Which share of Se replaced by Te brings the lattice parameter a of PdSbSe (P2_13) to 6.56 Å, give or take 0.01 Å? The calculations below, done with PET-MAD-S 1.6 in UPET 0.3.1, settle it. Settings other than 0, 25, 50, 75 and 100 % could not be run, so only those values are covered.

I began at 25 % and got 6.46 Å.

Since the value is too low and a single point gives no direction, I tried 75 % next, which gives 6.56 Å.

With that, the target is met within tolerance and no further runs are needed.